The task is set for CdS (zinc blende). At which biaxial strain in the (110) plane does its volume per atom come to 24.69 Å³, within 0.02 Å³? Calculations with PBEsol in VASP 6.6.1 are used to answer this. The runs are limited to -1.5, -1, -0.5 and 0 %.

At 0 %, a first value of 24.81 Å³ is obtained. The present value is too high. The side to search is set by a known relation: stretching a crystal usually gives it more volume. Accordingly −0.5 % is used. It yields 24.69 Å³. The result is close enough to 24.69 Å³, and the search is complete.